### Searching among sheets that contain chlorine for a crystal with a chosen electron affinity

Target for this search: an electron affinity of 3.7 eV, within 0.1 eV, among 12 sheets that contain chlorine. Candidates are calculated in turn with PBE0@PBE in GPAW. These results rest on structures relaxed earlier with PBE+D3(BJ).

From earlier calculations, band gap is already known for each candidate:

```
candidate           form  band gap (eV)
MgCl2       single layer            8.2
LiBiCl4         2 layers            4.5
ZnCdCl4     single layer            6.2
CdBiClO2        2 layers            4.8
LiBiBr2Cl2      3 layers            4.2
NbS2Cl2         2 layers            3.1
CdCl2           5 layers            5.6
AlGaCl6     single layer            6.1
GaTeCl          3 layers            3.6
MgCdCl4         2 layers            6.3
AlCl3           2 layers            7.6
HfNCl           2 layers            4.0
```

For sheets that contain chlorine, earlier results indicate that electron affinity mostly falls where band gap is larger. The search uses this to pick candidates.

A first calculation on AlCl3 yields 1.6 eV.

The value lies below the target. A candidate with a smaller band gap is needed. GaTeCl, at 3.6 eV, gives 3.7 eV.

Being within the tolerance, this crystal concludes the search.